Using PET-MAD-S 1.6 in UPET 0.3.1, we searched for the biaxial strain in the (001) plane at which the volume per atom of Na2AgBi3S6 (C2/m) equalled 23.185 Å³ within 0.020 Å³. The available settings were -1, -0.5, 0, +0.5 and +1 %, and no calculations were made between or beyond them.

The search started with a run at +0.5 %, which gave 23.526 Å³. The result so far was too high. Since stretching a crystal usually gives it more volume, the next run used -0.5 %, which gave 23.294 Å³.

Treating the last two results as lying on a straight line gave an estimate of about -0.97 %, so the next run was made at -1 %, yielding 23.172 Å³. This was within the tolerance of the target, and the search ended after three runs.